This section shows how the biaxial strain in the (111) plane needed for a strain normal to the plane of 0.831 % in Cs2NaMoF6 (Fm-3m) can be found by calculation. We accept a deviation of 0.200 % and use PET-OMat-S in UPET. The calculations can be carried out only at the following settings: -2.4, -1.2, +1.2 and +2.4 %.

At −2.4 %, the calculated value is 1.744 %. The value so far is too high. We know that a crystal that is stretched in a plane usually gets thinner across it, so the next setting to try is −1.2 %. It gives 0.843 %. With 0.843 % at −1.2 %, the target has been met. We needed two runs altogether.